Thickness of a film with (11-20) faces as a control on the mean nearest-neighbour distance of AlInAsP (R3m)

Which thickness of a film with (11-20) faces gives AlInAsP (R3m) a mean nearest-neighbour distance of 2.4491 Å, within 0.0007 Å, is the question here, and calculations with SevenNet-l3i5 in SevenNet settle it. Runs are available at 4.1, 6.2, 8.2 and 10.3 Å and at no other settings.

A first run at 4.1 Å returns 2.4155 Å. With the first run at the edge of the range and its value too low, every remaining candidate lies on one side. The search turns to 6.2 Å and obtains 2.4470 Å. A further step in the same direction, to 8.2 Å, follows and gives 2.4488 Å. The value now falls within the tolerance, which ends the search after three runs.

The table below lists every run described above, in the order in which it was made.

| thickness (Å) | mean nearest-neighbour distance (Å) |
|---|---|
| 4.1 | 2.4155 |
| 6.2 | 2.4470 |
| 8.2 | 2.4488 |